We have 10 crystals that contain bismuth. We want one with a minimum direct gap of 0.50 eV, give or take 0.03 eV. Each candidate is calculated in turn with r2SCAN+rVV10 in VASP 6.6.1.

Previous calculations already give one property for each candidate. That property is the mean nearest-neighbour distance. The table shows it.

```
candidate	mean nearest-neighbour distance (Å)
Bi2Se3 (R-3m)	2.9002
TaBiC2 (P6_3mc)	2.1202
BiSbTe3 (R3m)	3.0656
Bi2Te3 (R-3m)	3.1045
Bi2Te2S (R-3m)	3.0194
NbBiC2 (R3m)	2.1332
Bi2Te2Se (R-3m)	3.0572
Bi2S3 (R-3m)	2.7769
GeBi2Sb2S7 (P3m1)	2.7134
GaBiTeSe2 (R3m)	2.7891
```

Earlier results for crystals that contain bismuth show a trend. Those with a larger mean nearest-neighbour distance mostly have a smaller minimum direct gap. We use this to guide the choice.

1. The search begins with Bi2Se3, which gives 0.59 eV.
2. The result is too high. Bi2Te2S has a larger mean nearest-neighbour distance, namely 3.0194 Å. It comes out at 0.56 eV.
3. Above the target, so we move to a larger mean nearest-neighbour distance. BiSbTe3 (3.0656 Å) yields 0.46 eV.
4. Below the target, so we move to a smaller mean nearest-neighbour distance. Bi2Te2Se (3.0572 Å) yields 0.50 eV.

The target is met by Bi2Te2Se, at 0.50 eV. This took four runs.